Our question concerns BaZrO3 (cubic perovskite): for which share of Ba replaced by Sr is its band gap equal to 3.176 eV, within a tolerance of 0.008 eV? We answer it by calculation, using Quantum ESPRESSO 7.5 with AM05. It should be mentioned that the crystal structures were taken from an earlier relaxation with PBE. The calculations can be carried out only at the following settings: 0, 33.3, 66.7 and 100 %.

A first calculation is made at 33.3 %. The result is 3.127 eV. The result falls short of the target. With only one point, the right direction is unknown, so a second calculation follows at 100 %. It gives 3.244 eV. If we draw a straight line through the last two runs, it meets the target at roughly 61 %. We therefore take the nearest available setting, 66.7 %, and obtain 3.178 eV. With this result the target is met within the tolerance. In total the search required three runs.